Using LCBOP in LAMMPS 22 Jul 2025, the lattice parameter c of C (P6_3/mmc) is calculated at several values of the pressure until it comes to 4.1100 Å, within 0.0010 Å. The calculations are limited to 0, 2, 4, 6 and 8 GPa, and no other settings are possible.

Starting at 8 GPa, the value comes out as 4.1036 Å.

The value so far is too low. Since pressure usually shortens the lattice parameters, the next setting should lie on the side that corrects this, so the next run uses 4 GPa. It gives 4.1153 Å.

Drawing a straight line through the last two points puts the target near 5.8 GPa. We run at 6 GPa, the closest setting, and get 4.1094 Å.

Since this lies within the tolerance, the setting is accepted and the search ends.

For reference, here are the runs described above, listed in the order they were done.

```json
[
  {"pressure (GPa)": 8, "c (Å)": 4.1036},
  {"pressure (GPa)": 4, "c (Å)": 4.1153},
  {"pressure (GPa)": 6, "c (Å)": 4.1094}
]
```